From 12 crystals that contain selenium, a crystal with a maximum zone-centre phonon frequency without LO shift of 105 cm⁻¹, within 10 cm⁻¹, is to be found. Candidates are calculated singly with PET-MAD-S 1.6 in UPET 0.3.1.

Each candidate is listed below together with its known mean atomic mass.

\begin{tabular}{lrr}
\hline
candidate & structure & mean atomic mass (u) \\
\hline
GeSnSeS & P4/mmm & 76 \\
MgCd3Se4 & P-43m & 85 \\
Zn6TeSe2S3 & P3m1 & 65 \\
SnPb5TeSe5 & P3m1 & 140 \\
KTe2Se6 & R-3m & 85 \\
Pb6Te5Se & P2/m & 163 \\
ZnSe & wurtzite & 72 \\
Pb4Te2SeS & Pmm2 & 149 \\
Mg4TeSe2S & P3m1 & 52 \\
ScPb2PSe6 & Fm-3m & 96 \\
Rb2Na2Se3S3 & Cm & 55 \\
AlGaSeO6 & P-42\_1m & 30 \\
\hline
\end{tabular}

In choosing among the candidates, use is made of the observation that, for crystals that contain selenium, a higher mean atomic mass mostly goes with a lower maximum zone-centre phonon frequency without LO shift. For Rb2Na2Se3S3, the first candidate, the maximum zone-centre phonon frequency without LO shift comes out as 430 cm⁻¹. The result is too high. SnPb5TeSe5, whose mean atomic mass is higher at 140 u, follows and gives 160 cm⁻¹. From a straight line through the two latest results, a mean atomic mass of about 157 u is expected. Of the remaining crystals, Pb6Te5Se (163 u) is nearest, giving 114 cm⁻¹. With three runs made in total, this crystal is identified as the one sought.